Identifying a crystal with a specified density among crystals that contain tungsten

The aim of this search is to find which of 11 crystals that contain tungsten has a density of 6.594 g/cm³, within 0.300 g/cm³. The density is calculated for one candidate at a time with PBE in CP2K. Each candidate's mean atomic mass, known beforehand, is given in the following table.

| candidate | mean atomic mass (u) |
|---|---|
| TaVWC3 (P3m1) | 75.29 |
| WC (zinc blende) | 97.93 |
| WSi2PbO8 (Pm) | 47.93 |
| Zn3WPb3Sb2O14 (P321) | 63.87 |
| WC (wurtzite) | 97.93 |
| HfWN2 (P-3m1) | 97.59 |
| NbWMo (P3m1) | 124.23 |
| W4MoAs4C (P3m1) | 114.30 |
| NbW7 (P-4m2) | 172.47 |
| NbWSiC (Pmm2) | 79.21 |
| WMo3N2 (C2/m) | 83.28 |

Within crystals that contain tungsten, earlier results suggest that the density is mostly higher where the mean atomic mass is higher. The candidates are chosen with this in mind.

The search started from TaVWC3, for which the calculated density is 12.249 g/cm³.

Since the value exceeds the target, the next candidate was chosen with a lower mean atomic mass. This is WSi2PbO8, at 47.93 u, and the result was 6.807 g/cm³.

The result matches the target of 6.594 g/cm³, so this is the crystal that was looked for.